### Search for a target band gap among crystals that contain phosphorus

Which of 11 crystals that contain phosphorus has a band gap of 0.7 eV, within 0.1 eV? The band gap is calculated for one candidate at a time with PBE in the unnamed plane-wave code.

Known values of mean atomic mass for the candidates are as follows.

| candidate | mean atomic mass (u) |
|---|---|
| GaIn2AsP2 (P4mm) | 73 |
| Mn2PF (Cm) | 40 |
| AlIn2SbP2 (Imm2) | 73 |
| In4AsPO10 (P1) | 45 |
| SiPN3 (Amm2) | 20 |
| Mg2Zn2Si4P5N3 (P1) | 31 |
| Cd2Sn2AsP3 (Fmm2) | 79 |
| LiMgP (P-62m) | 21 |
| Al2In3P5 (R3m) | 55 |
| In6SbAs3P2 (Cm) | 91 |
| Sr2SnBiP2 (P4mm) | 94 |

In earlier results for crystals that contain phosphorus, those with a higher mean atomic mass mostly showed a smaller band gap. Candidates are chosen with this in mind. Calculation begins with Mn2PF, whose band gap is 0.0 eV. To raise the result, SiPN3, with a lower mean atomic mass of 20 u, is calculated next: 1.3 eV. The last two results, joined by a straight line, point to a mean atomic mass near 29 u. Among those left, Mg2Zn2Si4P5N3 at 31 u is closest, and it gives 1.1 eV. No untried candidate has a mean atomic mass between 31 u and 40 u, the interval in which the sought crystal is expected to lie according to the results so far and the rule guiding the search. The search therefore closed with Mg2Zn2Si4P5N3 as the closest case, at 1.1 eV.